**Finding the shear strain between [110] and [001] that gives GaSb (zinc blende) a chosen minimum direct gap**

The aim is to find the shear strain between [110] and [001] that brings the minimum direct gap of GaSb (zinc blende) to 0.364 eV, to within 0.004 eV. Each run is a calculation with r2SCAN in VASP 6.6.1. Calculations are available only at 0, +0.75, +1.5 and +2.25 %.

The search begins at 0 %, which gives 0.393 eV. At the first setting, which lies at the edge of the range, the value was too high. The search continues on the only side left, with +1.5 %, and the result is 0.333 eV. The last two runs, joined by a straight line, point to about +0.73 %. The nearest setting on offer is +0.75 %. It gives 0.362 eV. That is close enough to the target of 0.364 eV, and the search stops here.